**Looking for a target volume per atom among crystals of four elements**

Goal: among 11 crystals of four elements, find one whose volume per atom is 12.64 Å³, allowing 0.60 Å³ either way. We run LDA in CP2K for one candidate at a time.

The table below gives the mean atomic mass of each candidate, which is known beforehand.

| candidate | mean atomic mass (u) |
|---|---|
| GaInCu2Se4 (I-42m) | 78.4 |
| CdSnSeS (R3m) | 85.5 |
| Al3GaAs2P2 (Pm) | 45.3 |
| CsKCa2Sb2 (Pmmm) | 82.6 |
| Ga3BiSbP (P3m1) | 95.1 |
| CaGeSnO5 (C2/c) | 38.9 |
| ScAlCu2O4 (P2/m) | 32.9 |
| Zn2CdSeS2 (I-4m2) | 64.4 |
| AlGaIn2N4 (Cm) | 47.8 |
| MgNiPI (Pmm2) | 60.2 |
| Mg2TiSnO6 (R3) | 31.1 |

For crystals of four elements, earlier results suggest that the mean atomic mass and the volume per atom tend to rise together: a higher mean atomic mass mostly means a larger volume per atom. That guides which candidate to try.

1. The first candidate, Zn2CdSeS2, gives 21.54 Å³.
2. Too high, so the next candidate should have a lower mean atomic mass. We take Al3GaAs2P2 (45.3 u) and get 21.09 Å³.
3. The result is above the target, so we move to a lower mean atomic mass and try Mg2TiSnO6, at 31.1 u. It gives 10.53 Å³.
4. Drawing a straight line through the last two points, the target should be near a mean atomic mass of 33.9 u. We take ScAlCu2O4 (32.9 u), the nearest one left, and get 10.92 Å³.
5. That is too low, so we pick a crystal with a higher mean atomic mass next: CaGeSnO5, whose mean atomic mass is 38.9 u. It gives 12.32 Å³.

So this crystal matches within the tolerance, and the search stops here.